Search among crystals that contain phosphorus for a wanted estimated Vickers hardness

Among 10 crystals that contain phosphorus, one with an estimated Vickers hardness of 3.7 GPa to within 0.1 GPa was sought. Candidates were calculated one at a time with PET-OMAD-S+D3(BJ) in UPET 0.3.1.

Each candidate's mean nearest-neighbour distance has been obtained in earlier calculations. The values are summarised in the following table.

```
candidate,structure,mean nearest-neighbour distance (Å)
In3SbAsP,Imm2,2.6086
Al5As2P3,I-4m2,2.3722
Ga2In3AsP4,Imm2,2.4309
AlGaInP3,Cm,2.3658
In4SbAs2P,P-42m,2.5946
Al3AsP2,Imm2,2.3604
Ga4SbAs2P,P-42m,2.4123
Al4GaP5,Cm,2.3441
In6SbAs3P2,P31m,2.5746
AlIn2AsP2,P3m1,2.4677
```

Among crystals that contain phosphorus, a larger mean nearest-neighbour distance has mostly gone with a lower estimated Vickers hardness in earlier results, and the choice of candidates follows this trend. The search opens with AlGaInP3, whose estimated Vickers hardness comes out at 5.6 GPa. Too high. A crystal with a larger mean nearest-neighbour distance is chosen, In6SbAs3P2 (2.5746 Å), and gives 3.7 GPa. This crystal is therefore the one sought, and the search ends here.